The workflow varies the pressure for BeS (zinc blende). It stops when the calculated mean nearest-neighbour distance is within 0.003 Å of 2.064 Å. All runs use r2SCAN+D3(BJ) in GPAW. Only the settings 0, 3, 6 and 9 GPa are available for runs.

The search starts at 0 GPa. The result is 2.102 Å.

The value so far is too high. Since pressure usually brings the atoms closer together, the next setting is taken from the side this points to. That setting is 6 GPa. It gives 2.065 Å. The result matches the target of 2.064 Å within the tolerance. No further runs are needed.